The goal here is to find the pressure at which CoCu2SiS4 (I-42m) has a maximum atomic spin moment of 1.817 μB, within 0.010 μB. We answer this with PBEsol, using GPAW 26.7.0. The set of allowed settings is limited to 0, 2.5, 5 and 10 GPa.

The first run, at 0 GPa, gives 1.868 μB.

The first run used a setting at one end of the range, and its value came out too high. Only settings on one side remain, so the next run uses 2.5 GPa. It gives 1.816 μB.

Since this is close enough to 1.817 μB, the search is complete.

For exactly 1.817 μB, interpolation between the runs gives a setting of about 2.45 GPa.